The question is which of 12 crystals of space group P4/mmm has a shear modulus of 70 GPa, within 3 GPa. The shear modulus is calculated for one candidate at a time with PET-OMat-S in UPET 0.3.1.

Earlier calculations give the volume per atom for every candidate, listed below.

```
candidate	volume per atom (Å³)
FeCoNi5Pt	11.6
Ca3FeCu2O6	12.3
CsBe4P3	17.2
BaNa2NCl	24.9
Al8Co3Ni4Rh	12.1
Ba2Ca2HgPd3O8	16.6
Fe6Ni5Pt	11.7
Al4PdIr	17.5
Cs2GePbI6	48.1
Co3Cu	11.1
Cu3Ru	12.4
ZnAl3Co12	11.4
```

Among crystals of space group P4/mmm, the earlier results show a trend: a larger volume per atom mostly comes with a lower shear modulus. This tells us where to look. For the first calculation I took Co3Cu. The result is 80 GPa. The value is above the target. A crystal with a larger volume per atom is needed, so I took Ba2Ca2HgPd3O8 (volume per atom of 16.6 Å³), and it gives 28 GPa. A straight line through the last two results puts the target at a volume per atom of about 12.2 Å³. Of the remaining candidates, Al8Co3Ni4Rh is closest, at 12.1 Å³, and it gives 70 GPa. This crystal matches the target within tolerance, which ends the search.